The aim is to find the biaxial strain in the (0001) plane at which W3MoSeS7 (P3m1) has a density of 7.32 g/cm³, within 0.02 g/cm³. The runs were made with PBE+D3(BJ) in the unnamed code. The choice is limited to -1, 0, +1 and +2 %, since these are the only settings at which runs can be made.

Starting at 0 %, the calculation gives 7.44 g/cm³. Here the value is too high, and stretching a crystal usually lowers its density. This points to +2 % as the next setting, which yields 7.20 g/cm³.

A straight line through the last two runs reaches the target at about +1.0 %. The nearest available setting is +1 %, which gives 7.32 g/cm³. The target, 7.32 g/cm³, is reached within the tolerance, so the search ends.